# Finding the pressure at which MgZnO2 (P-6m2) reaches a target minimum direct gap

The minimum direct gap of MgZnO2 (P-6m2) depends on the pressure. Using G0W0@PBE in VASP, we search for the setting that brings it to 3.885 eV, within 0.008 eV. The calculations use structures that had previously been relaxed with PBEsol. Calculations can be carried out only at the following settings: 0, 1.5, 3 and 4.5 GPa.

We begin at 0 GPa and obtain 3.777 eV. An extreme setting was tried first. Its result falls short of the target, which leaves settings on one side only. Next: 3 GPa, with 3.884 eV. Since this is within the tolerance, the search is complete.